Lattice parameter c of TaPb2BiO6 (P4/mmm) versus pressure: search for a target value

Runs with r2SCAN in VASP determine at which pressure the lattice parameter c of TaPb2BiO6 (P4/mmm) comes to 8.415 Å, within 0.008 Å. Only the settings 0, 2, 4, 6 and 8 GPa are accessible to the calculations.

The run at 8 GPa comes first and gives 8.350 Å. As the value is too low and pressure usually shortens the lattice parameters, the next run uses 4 GPa. The result is 8.420 Å. The result meets the target of 8.415 Å within tolerance, so the search stops here, after two runs. An interpolation between runs gives about 4.29 GPa for exactly 8.415 Å.